**Finding the share of Ti replaced by Zr at which TiN (rock salt) reaches a target entropy at 298 K**

Which share of Ti replaced by Zr gives TiN (rock salt) an entropy at 298 K of 17.87 J/(K·mol of atoms), within 0.20 J/(K·mol of atoms)? Runs with PET-OMAD-S in UPET 0.3.1 are carried out until this is settled. Runs are available at 0, 25, 50, 75 and 100 % and at no other settings.

We begin at 75 % and obtain 18.71 J/(K·mol of atoms). The value is above the target, and one run alone does not indicate the direction of change. A second run at 25 % gives 16.79 J/(K·mol of atoms). The last two runs suggest, by a linear estimate, a setting of about 53 %. The closest one available is 50 %, and it yields 17.82 J/(K·mol of atoms). This agrees with the target of 17.87 J/(K·mol of atoms) within the tolerance, which concludes the search after three runs.